### Selection of crystals of four elements by minimum direct gap

Among 10 crystals of four elements, one with a minimum direct gap of 2.83 eV, within 0.07 eV, was sought. Candidates were calculated one after another with SCAN+rVV10, using VASP.

Earlier calculations had given the formation energy for each candidate, listed in the table below.

| candidate | structure | formation energy (eV/atom) |
|---|---|---|
| Al2GaInN4 | P3m1 | -0.985 |
| AlGaIn4N6 | P3m1 | -0.395 |
| CaSn2PbO6 | P4/mmm | -1.994 |
| CuAu2PS4 | I-4 | -0.143 |
| BaCaSn2O6 | P4/mmm | -2.483 |
| CuAg2PS4 | I-4 | -0.325 |
| Zn2SiSnP4 | I-4 | -0.287 |
| GaBiTeO6 | P312 | -1.542 |
| Li2CuPS4 | I-4 | -0.907 |
| ZnCd2SeS2 | Imm2 | -0.790 |

Among crystals of four elements, a higher formation energy had mostly gone with a smaller minimum direct gap in earlier results. The choice was guided by this.

Li2CuPS4 was calculated first. Its minimum direct gap was 2.47 eV. A candidate with a lower formation energy was needed because the result was too low. GaBiTeO6, with -1.542 eV/atom, gave 2.82 eV. With this result the crystal sought was found, and no further candidates were calculated.